Which of 11 crystals of space group Cm has a mean nearest-neighbour distance of 2.578 Å, within 0.008 Å? We calculate the mean nearest-neighbour distance one candidate at a time with r2SCAN+D3(BJ) in VASP 6.6.1. Each candidate's mean atomic mass, already known, appears in the table below.

```
candidate   mean atomic mass (u)
Ga4Te2SeS                  80.64
ZrHfTeSeS2                 90.07
W3SeS5                     87.87
In4TeSeS2                  91.25
B2AsN                      27.64
WMo3Se4S4                  76.32
W3MoTe4Se4                122.81
Zr2SeS3                    59.60
Hf2TiSe3S3                 81.99
Ga4TeSeS2                  68.70
In3TeSeS                   97.18
```

Among crystals of space group Cm, a higher mean atomic mass has mostly gone with a larger mean nearest-neighbour distance in earlier results, which helped direct the search.

The first candidate is B2AsN, whose mean nearest-neighbour distance comes out as 1.641 Å. Since the result lies below the target, we turn to a crystal with a higher mean atomic mass, namely In3TeSeS (97.18 u), which yields 2.630 Å. From the last two results, a linear estimate suggests a mean atomic mass of about 93.52 u. Among the remaining crystals, In4TeSeS2 (91.25 u) lies nearest and gives 2.583 Å. That places it within the tolerance, and the search concludes after three runs.